This section identifies which of 9 crystals of space group P4/mmm reaches a formation energy of -0.59 eV/atom to within 0.10 eV/atom. Each candidate is calculated in turn with PBEsol in VASP.

Earlier calculations give the mean nearest-neighbour distance for every candidate, as listed in the following table.

```json
[
  {"candidate": "LaSc2BiO6", "mean nearest-neighbour distance (Å)": 2.177},
  {"candidate": "Mn2FeNi", "mean nearest-neighbour distance (Å)": 2.434},
  {"candidate": "Ca2ScNbO6", "mean nearest-neighbour distance (Å)": 2.099},
  {"candidate": "Ba2ZrPbO6", "mean nearest-neighbour distance (Å)": 2.270},
  {"candidate": "CrReO6", "mean nearest-neighbour distance (Å)": 1.840},
  {"candidate": "CsZn4Bi2As", "mean nearest-neighbour distance (Å)": 2.831},
  {"candidate": "CsBr2Cl", "mean nearest-neighbour distance (Å)": 2.747},
  {"candidate": "Co2SiGe", "mean nearest-neighbour distance (Å)": 2.442},
  {"candidate": "Cs2CuBiI6", "mean nearest-neighbour distance (Å)": 3.076}
]
```

Earlier results for crystals of space group P4/mmm link a larger mean nearest-neighbour distance to a higher formation energy in most cases, and the candidates are chosen accordingly.

For Mn2FeNi, the first candidate, the formation energy comes out as 0.09 eV/atom. Being above the target, the result calls for a smaller mean nearest-neighbour distance. The next candidate, LaSc2BiO6 at 2.177 Å, gives -2.80 eV/atom. To raise the result, we select Ba2ZrPbO6, with a larger mean nearest-neighbour distance of 2.270 Å. Its value is -2.59 eV/atom. The results indicate that the wanted crystal should have a mean nearest-neighbour distance between 2.270 Å and 2.434 Å, in line with the rule used to select candidates. None of the candidates not yet computed lies in this range. The closest value obtained was 0.09 eV/atom, for Mn2FeNi, with -0.59 eV/atom as the target. The search comprised three runs in total.